### Search for the pressure that gives SbAsTe2S (R3m) a target minimum direct gap

The search concerns SbAsTe2S (R3m): which pressure gives a minimum direct gap of 0.61 eV, within 0.01 eV? It is carried out with r2SCAN+rVV10 in VASP 6.6.1. Runs can be performed at the following settings only: 0, 1, 2, 3 and 4 GPa.

At 2 GPa, the first result is 0.46 eV. This is too low. With one run, the direction is not yet known, so a second run is made at 3 GPa, giving 0.40 eV. A straight line through the two latest results meets the target at about -0.5 GPa. The setting 0 GPa is taken as nearest and gives 0.61 eV. The target of 0.61 eV is met within the tolerance. The search is complete after three runs.